Adjusting biaxial strain in the (001) plane to reach a target volume per atom in Si (diamond)

This search looks for the biaxial strain in the (001) plane that brings the volume per atom of Si (diamond) to 20.21 Å³ within 0.04 Å³. All runs use PBE in Quantum ESPRESSO 7.5. We can run the calculations at -1, 0, +1 and +2 %, and at no other settings.

The search begins at 0 %, which gives 20.45 Å³.

So far the result is too high. It is known that stretching a crystal usually gives it more volume. Following this, the search moves to -1 % and obtains 20.19 Å³.

Being within the tolerance, this result concludes the search.